At what number of layers does InS (C2/m) reach an electron affinity of 4.015 eV, within 0.030 eV? To find out, I run calculations with PBE+D3(BJ) in the unnamed code. The setup allows runs at 1, 2, 3 and 5 layers, with no settings in between or beyond these.

Starting at 5 layers, the calculation gives 4.250 eV. The value from the first run, taken at an end of the range, was too high. The settings left to try all lie on the same side of it. Of these, 2 layers is next, with a result of 3.887 eV. Between 2 layers and 5 layers the value passes the target, so 3 layers is next. It gives 4.006 eV. The target of 4.015 eV is now met within the tolerance, so the search ends after three runs.